We need the uniaxial strain along x that brings the volume per atom of Ru (hcp) to 13.60 Å³, within 0.02 Å³. Runs are made with PBEsol in the unnamed plane-wave code. The run grid is fixed at -3, -2.5, -2, -1.5, -1, -0.5, 0, +1.5, +2 and +2.5 %. Points between these settings cannot be run.

First run, at 0 %: 13.33 Å³. The last result was too low. The next step follows because stretching a crystal usually gives it more volume. It is +2.5 %, which gives 13.66 Å³. A straight line through the last two runs reaches the target at about +2.05 %. The nearest available setting is +2 %. It gives 13.59 Å³. This falls within the tolerance, and the search is done.